We search 14 crystals of space group Cmcm for one with a band gap of 3.877 eV, allowing 0.100 eV either way. Each candidate is calculated on its own, with LAK in VASP. Before these calculations, the crystal structures had been relaxed with a different method, PBEsol. The table below lists the mean atomic mass of each candidate, which we already know.

```
candidate	mean atomic mass (u)
CdAgPO4	45.0
Zr2HfN3	67.2
GdPd	131.8
Na2CuP	35.1
ZnSn2O5	47.8
TiSi2	34.7
FeBi	132.4
NaIBr2O2	56.9
SrSi	57.9
NaH2IO2	30.7
Ca3VN3	30.5
YScInN3	48.5
NaVZnO4	29.0
MgSeO4	27.9
```

Here is a helpful pattern from earlier results: among crystals of space group Cmcm, the band gap mostly falls as the mean atomic mass rises. So we let the mean atomic mass guide our choice. Our first candidate, NaVZnO4, gives 3.725 eV. To bring the value up, we go to a crystal with a lower mean atomic mass: MgSeO4, at 27.9 u. This gives 3.875 eV. We have found our crystal, so the search is finished.